### Search over pressure for the density of InNi2 (P6_3/mmc)

InNi2 (P6_3/mmc), density. Want 9.3 g/cm³, within 0.1 g/cm³. Will scan pressure. PBE calculations in VASP. We can compute at 0, 4, 8, 12 and 16 GPa and at no other settings.

First run at 16 GPa: 10.0 g/cm³. Value too high at this point. Pressure raises the density, so we try 8 GPa next. The run gives 9.6 g/cm³. Closer, still short. Further to 4 GPa. Result: 9.3 g/cm³. That is within the tolerance. We stop here.